We asked at which biaxial strain in the (110) plane the band gap of Zn4Si3GeN8 (P-4) reaches 3.751 eV, to within 0.020 eV, and answered this with mBJ calculations in VASP 6.6.1. The geometries entering these calculations come from a prior relaxation with r2SCAN. The setting can take only the values -0.8, 0, +0.8 and +1.6 %, and no other values were available for the calculations.

Starting at +1.6 %, we obtain 3.714 eV.

Because the first run was made at an extreme setting and its value came out too low, the search can move in one direction only. With +0.8 %, the result is 3.796 eV. None of the settings reaches the target of 3.751 eV within the tolerance. It lies between the results for the neighbours +0.8 % and +1.6 %. Of these, +1.6 % is closer, giving 3.714 eV, and a straight line between the two results reaches the target at about +1.24 %.